Finding the share of Sn replaced by Ta at which ZnSnO3 (R-3) reaches a target maximum gap near the Fermi level

For ZnSnO3 (R-3), which share of Sn replaced by Ta brings the maximum gap near the Fermi level to 2.205 eV? We accept a result within 0.004 eV. Calculations are done with r2SCAN+SOC, using the unnamed plane-wave code. The available settings are 0, 7.14, 12.5 and 25 %. No other values can be run.

At 25 %, the first run gives 2.290 eV. The first run used the setting at one end of the range, and its value came out too high. Only settings on one side remain, so 12.5 % is next. It gives 2.272 eV. Right direction, too short a step. Next run: 0 %. Result: 2.207 eV. Close enough. The search stops after three runs.